**Selecting among crystals that contain tantalum by effective electron mass**

Which of 12 crystals that contain tantalum has an effective electron mass of 1.076 mₑ, within 0.030 mₑ? We answer this by calculating the effective electron mass of one candidate after another with LDA in GPAW 26.7.0. The geometries entering these calculations had been relaxed with PBE.

Earlier calculations give the band gap for every candidate, as listed in the following table.

| candidate | structure | band gap (eV) |
|---|---|---|
| TaPb2BiO6 | Amm2 | 1.701 |
| TaFeSb | half-Heusler | 0.807 |
| Na2TaNbO6 | R3 | 2.642 |
| Na2TaNbO6 | P4/m | 1.829 |
| TaAgO3 | cubic perovskite | 1.493 |
| LuTaPb2O6 | R3 | 1.690 |
| TaNbH2O6 | R3 | 2.358 |
| Li2TaNbO6 | R-3 | 2.708 |
| TaNbO5 | P2/m | 2.518 |
| TaSbO5 | Amm2 | 0.933 |
| KTaO3 | cubic perovskite | 1.993 |
| YTaO4 | C2/m | 3.642 |

Earlier results for crystals that contain tantalum show that those with a larger band gap mostly have a larger effective electron mass. This guides the choice of candidates. TaPb2BiO6 is calculated first and gives an effective electron mass of 0.579 mₑ. This is below the target, so a crystal with a larger band gap is next: Li2TaNbO6, with 2.708 eV. It gives 0.609 mₑ. The value is too low. We therefore turn to YTaO4, whose band gap is larger at 3.642 eV, and obtain 1.072 mₑ. This matches the target of 1.076 mₑ, so the search ends with this crystal.